**Finding, among crystals of two elements, a crystal that meets a required density**

This section follows a search among 9 crystals of two elements for a density of 3.17 g/cm³, within 0.30 g/cm³, in which the candidates are calculated one at a time with PBE in VASP 6.6.1. The table below lists the mean atomic mass, already known, for each of the candidates.

```
candidate   structure  mean atomic mass (u)
HfF5            P-62m                 45.58
Zn3S           I4/mmm                 57.05
FePt             Cmmm                125.46
BO             P6/mmm                 13.40
SiO2             Imma                 20.03
K2As3           P-3m1                 60.59
Mo3H             P6mm                 72.21
PbO         NiAs type                111.60
Sc3Re      Cu3Au type                 80.27
```

The candidates are chosen with a rule drawn from earlier results for crystals of two elements, in which those with a higher mean atomic mass have mostly shown a higher density.

A first calculation, for Sc3Re, gives 6.62 g/cm³.

Being too high, this points towards a lower mean atomic mass. The candidate HfF5, with a mean atomic mass of 45.58 u, gives 7.64 g/cm³.

The result for HfF5 departs from the target, against the rule of thumb, which makes clear that the mean atomic mass is not all that counts. The search proceeds nonetheless. To bring the result down, a crystal with a lower mean atomic mass is chosen, namely BO at 13.40 u, and it yields 3.11 g/cm³.

That agrees with 3.17 g/cm³ within the tolerance, so this crystal is the one we were looking for.